### Search over biaxial strain in the (0001) plane for a given minimum optical phonon frequency of CrCuS2 (R3m)

For CrCuS2 (R3m), the biaxial strain in the (0001) plane is varied until the minimum optical phonon frequency is within 1 cm⁻¹ of 86 cm⁻¹. The runs use PBEsol in Quantum ESPRESSO 7.5. The available settings are limited to 0, +1, +2 and +3 %.

The search begins at 0 %, which gives 91 cm⁻¹.
The first run used the setting at one end of the range. Its value was too high. Only settings on one side are left, so +1 % is next. It gives 86 cm⁻¹.
The value falls inside the tolerance, which ends the search.